**BeSe (zinc blende): minimum direct gap as controlled by isotropic strain**

Target: a minimum direct gap of 4.87 eV ± 0.03 eV for BeSe (zinc blende). The setting varied is isotropic strain, and each run is an r2SCAN calculation in the unnamed plane-wave code. The available settings are limited to -1.99, -1.56, -0.91, 0 and +0.61 %.

Run 1 is at 0 % and gives 5.04 eV. Being too high, the first result leaves the direction open. A second run at -1.56 % returns 5.42 eV. Drawing a straight line through the last two results puts the target near +0.70 %. At +0.61 %, the nearest setting available, the value is 4.89 eV. The result falls within the tolerance, which completes the search.

Below is a complete list of the runs described in this section, in chronological order.

| strain (%) | minimum direct gap (eV) |
|---|---|
| 0 | 5.04 |
| -1.56 | 5.42 |
| 0.61 | 4.89 |